The effective hole mass of crystals that contain aluminium: finding a suitable crystal

In this exercise, the effective hole mass of 10 crystals that contain aluminium is calculated candidate by candidate with MS2 in GPAW, until one is found at 0.314 mₑ within 0.008 mₑ. The geometries were not optimized anew: they had been relaxed beforehand with PBE.

We begin from the values of minimum direct gap found in earlier calculations, which are given for each candidate in the table.

```
candidate,structure,minimum direct gap (eV)
ScAl2GaN4,Cm,3.3
GaAlSb2,Pmc2_1,0.7
AlGa2BAs4,Pm,1.0
Al4As3P,Amm2,1.8
Al3As2P,P3m1,2.6
AlGa3P4,Cm,1.9
GaAlAs2,P3m1,1.2
AlIn2As2P,Cm,0.9
Al3SbAsP,P3m1,1.1
Al8As7P,Pm,1.8
```

The choice is guided by a tendency seen in earlier results for crystals that contain aluminium: a larger minimum direct gap mostly goes with a larger effective hole mass.

The first candidate is AlIn2As2P. Its effective hole mass comes out as 0.155 mₑ.

As the result is too low, we proceed to Al3SbAsP, whose minimum direct gap of 1.1 eV is larger. The calculation gives 0.285 mₑ.

Joining the last two results by a straight line, we expect the target at a minimum direct gap of roughly 1.1 eV. Among the candidates left, GaAlAs2 (1.2 eV) is nearest, and its result is 0.191 mₑ.

Contrary to the guide, the value for GaAlAs2 departs from the target. The minimum direct gap does not account for everything, and the search is continued. As the result is too low, we proceed to Al4As3P, whose minimum direct gap of 1.8 eV is larger. The calculation gives 0.298 mₑ.

Assuming a straight-line relation between the last two results, we arrive at a minimum direct gap of about 1.9 eV. Taking AlGa3P4, at 1.9 eV the nearest remaining, we find 0.316 mₑ.

The value is within the tolerance of the target, and this crystal is the one sought.